Which of 10 tin-doped crystals reaches a substitution energy of 0.6 eV, within 0.1 eV? To answer this, I computed the substitution energy of one candidate at a time with PET-OMat-S+D3(BJ) in UPET. From earlier calculations, I compiled the change in volume per atom of all candidates, as listed below.

```
candidate	crystal structure	defect	change in volume (%)
GaInO3	R32	Sn-doped, cell of 40 atoms	-0.03
WTeSe	P6_3mc	Sn-doped, −1.5% biaxial strain in the (0001) plane, cell of 24 atoms	1.92
InAgSe2	I-42d	Sn-doped, cell of 32 atoms	0.41
AlIn5Sb2P4	P3m1	Sn-doped, cell of 36 atoms	-0.39
Sb2TeSeS	R3m	Sn-doped, cell of 35 atoms	-0.75
LuAl2BiO6	R3	Sn-doped, cell of 40 atoms	-0.33
MgIn2S4	I4_1/amd	Sn-doped, cell of 28 atoms	0.42
Ga3InSe3S	P3m1	Sn-doped, +2% biaxial strain in the (0001) plane, cell of 32 atoms	-0.01
Al3Sb2As	P3m1	Sn-doped, cell of 36 atoms	0.09
GaAgTe2	I-42d	Sn-doped, cell of 32 atoms	1.80
```

I chose candidates using a trend seen in earlier results for tin-doped crystals: those with a larger change in volume per atom mostly also have a higher substitution energy. I started the search with Sn-doped AlIn5Sb2P4, whose substitution energy came out as 0.3 eV. The value falls short of the target. I therefore chose a candidate with a larger change in volume per atom, namely Sn-doped GaInO3 (−0.03 %), and obtained 0.2 eV. The calculation for Sn-doped GaInO3 departs from the rule of thumb, moving away from the target. Other factors besides the change in volume per atom evidently play a role. I proceeded with the search. With the result too low, I selected Sn-doped InAgSe2, which has a larger change in volume per atom of 0.41 %. It yielded 0.8 eV. The value exceeds the target. I therefore chose a candidate with a smaller change in volume per atom, namely Sn-doped Al3Sb2As (0.09 %), and obtained 0.9 eV. With Sn-doped Al3Sb2As, the value went the wrong way, despite the rule of thumb. I conclude that the change in volume per atom is not all that counts, and I continued with the remaining candidates. With the result too high, I selected Sn-doped Ga3InSe3S, which has a smaller change in volume per atom of −0.01 %. It yielded 0.5 eV. This agrees with 0.6 eV within the tolerance, so no further candidates needed to be examined.